The task is to find which of 8 crystals of space group Ima2 that contain silicon has a maximum zone-centre phonon frequency without LO shift of 380.1 cm⁻¹, within 5.0 cm⁻¹. For this, the maximum zone-centre phonon frequency without LO shift of one candidate after another is calculated with PET-OMat-S, using UPET.

For each candidate, the volume per atom has been calculated before. The values are as follows.

| candidate | volume per atom (Å³) |
|---|---|
| BaNa2Si4 | 26.80 |
| HfMoSi | 16.48 |
| HfWSi | 16.42 |
| HfNbSi | 17.49 |
| BaLi2Si4 | 23.59 |
| Cs2BaSi4 | 35.96 |
| FeSiGe | 13.46 |
| K2BaSi4 | 31.10 |

For crystals of space group Ima2 that contain silicon, the volume per atom and the maximum zone-centre phonon frequency without LO shift have mostly risen together in earlier results: a larger volume per atom went with a higher maximum zone-centre phonon frequency without LO shift. The next candidate is chosen on this basis. The first candidate is K2BaSi4, for which a maximum zone-centre phonon frequency without LO shift of 490.7 cm⁻¹ is obtained. The value is too high. The next candidate is therefore HfMoSi, whose volume per atom of 16.48 Å³ is smaller, and 383.0 cm⁻¹ is found for it. Since the result is close enough to the target, 380.1 cm⁻¹, this crystal is taken as the answer.